Sc3TaO7 (C222_1): finding the biaxial strain in the (001) plane that gives the wanted strain normal to the plane

The strain normal to the plane of Sc3TaO7 (C222_1) should come to -1.3 % (tolerance 0.1 %). The biaxial strain in the (001) plane is varied, and each setting is calculated with PBE in VASP. Runs can be done only at -2, -1, +1 and +2 %.

Beginning with -2 %, the value comes out at 1.5 %. A crystal that is stretched in a plane usually gets thinner across it. With the value too high, that points to +1 % as the next setting. Result: -0.7 %. Drawing a straight line through the two latest results points to roughly +1.8 %. At +2 %, the nearest setting, the value is -1.3 %. Target reached, and the search ends after three runs.